Finding the biaxial strain in the (10-10) plane that gives AlGaO3 (R-3) a target volume per atom

The question here is at which biaxial strain in the (10-10) plane the volume per atom of AlGaO3 (R-3) reaches 9.63 Å³, within 0.03 Å³. We answer it with PBE calculations in VASP. Runs can be done at -2.4, -1.2, 0, +1.2 and +2.4 %, but not at any setting in between or beyond.

At 0 %, the first result is 9.42 Å³. Physics helps here: stretching a crystal usually gives it more volume. As the current value is too low, we move to +2.4 %. The result is 9.73 Å³. A linear estimate from the last two runs points to about +1.6 %. We use +1.2 %, the nearest setting we can run, and obtain 9.57 Å³. Between +1.2 % and +2.4 %, two neighbouring settings, the result crosses the target of 9.63 Å³, yet neither result is close enough to count. The best we can offer is +1.2 %, which gives 9.57 Å³. Linear interpolation places the target near +1.7 %.